The aim is a Drude plasma energy of 9.04 eV (tolerance 0.02 eV) for Nb (bcc), to be reached by varying the biaxial strain in the (001) plane. Calculations use rev-vdW-DF2 in VASP. Before the calculations, each crystal structure was relaxed with r2SCAN. The accessible settings are restricted to -3, -1.5, 0, +1.5 and +3 %.

The search begins at 0 %, with a result of 9.17 eV. With the result above the target and only one point available, a run at +1.5 % tests the direction. It returns 9.03 eV. The search is complete after two runs, since this value matches the target within the tolerance.